This search goes through 11 crystals of four elements, calculating the volume per atom of each in turn with r2SCAN in VASP, until one reaches 36.0 Å³ within 0.9 Å³. Each candidate's mean atomic mass is known in advance and listed below.

```
candidate    structure  mean atomic mass (u)
Cd6Te4SeS           P3                 108.0
Ni3Pd3Si2Ge        P-6                  69.3
Mg2AlGa3O8        R-3m                  29.5
CoPd3Pt4Si8         Pm                  86.4
Na2TiMoO6       P4/mmm                  28.6
HgSiH2O4        Pmc2_1                  36.8
K4AgAuBi2         C2/m                 109.9
AlGa2InAs4          Pm                  72.6
In4SeSO4         P-6m2                  63.4
ZrHfSn2O6         P4mm                  60.3
GaIn2B2P5          R3m                  47.6
```

The choice is guided by earlier results for crystals of four elements: where the mean atomic mass is higher, the volume per atom is mostly larger too.

For Na2TiMoO6, the first candidate, the volume per atom is 11.5 Å³.

Since the result falls short of the target, Cd6Te4SeS follows, with a higher mean atomic mass of 108.0 u, and yields 32.4 Å³.

With the value too low, K4AgAuBi2 is tried next for its higher mean atomic mass of 109.9 u. Result: 35.4 Å³.

The search ends here, after three runs: this crystal meets the target, 36.0 Å³.